**Screening crystals that contain selenium by mean nearest-neighbour distance**

Of 10 crystals that contain selenium, we looked for one with a mean nearest-neighbour distance of 2.512 Å to within 0.009 Å, calculating the mean nearest-neighbour distance with PBE in VASP 6.6.1 for one candidate at a time.

For guidance, the mean atomic mass was already available for every candidate, as listed.

```
candidate   structure  mean atomic mass (u)
RbInSe           Cmcm                    93
MgZn4Te4Se       Imm2                    88
Nb2SeS          P-6m2                    74
Zn3TeSe2         Imm2                    80
Bi4TeSeO4        C2/m                   111
MgZn3SeS3          Pm                    49
ScGaGeSe4       I-4m2                    72
CaZn3Se4         Amm2                    69
TaInSe2         P-6m2                   113
Li8SeS3         Pm-3m                    19
```

The choice was guided by earlier results for crystals that contain selenium: a higher mean atomic mass mostly went with a larger mean nearest-neighbour distance. First, Bi4TeSeO4 was calculated and gave 2.549 Å. The result was above the target, so RbInSe came next, at a lower mean atomic mass of 93 u. It gave 3.343 Å. Contrary to the rule of thumb, RbInSe took the result further from the target. The mean atomic mass alone did not decide the outcome, and we continued. To bring the value down, we picked Li8SeS3, with a lower mean atomic mass of 19 u, and obtained 2.493 Å. The value fell short of the target, so we moved to a higher mean atomic mass and took MgZn3SeS3 (49 u), which gave 2.383 Å. For MgZn3SeS3, the value went the wrong way, which showed that the mean atomic mass was not the only factor. We carried on. Since the result was too low, we chose CaZn3Se4, with a higher mean atomic mass of 69 u. It gave 2.517 Å. This was the crystal being looked for, and the search ended there.